**A target density sought within crystals of space group Cmmm**

Which of 11 crystals of space group Cmmm has a density of 6.6 g/cm³, to within 0.3 g/cm³? Candidates are calculated one after another with PBE in VASP 6.6.1.

The table below gives the known mean atomic mass for every candidate.

| candidate | mean atomic mass (u) |
|---|---|
| Ti3SiO8 | 24.97 |
| SmZn3I2 | 100.05 |
| B2P | 17.53 |
| AgSn2 | 115.10 |
| MnRhBi3 | 156.96 |
| Al3Ag4 | 73.20 |
| Pd | 106.42 |
| AlCu3 | 54.41 |
| Li3Zn2 | 30.32 |
| WBr4Cl2 | 82.05 |
| Li2AlO | 14.22 |

Earlier results for crystals of space group Cmmm show that those with a higher mean atomic mass mostly have a higher density. This trend guides the choice of the next candidate. The first candidate is Pd, whose density comes out as 10.7 g/cm³. With the value too high, Li3Zn2 is chosen next for its lower mean atomic mass of 30.32 u. The calculation returns 2.9 g/cm³. Linear estimation from the two latest results points to a mean atomic mass near 66.42 u. The remaining candidate closest to this is Al3Ag4 (73.20 u), for which the result is 6.6 g/cm³. The result is within the tolerance, and the search ends with this crystal.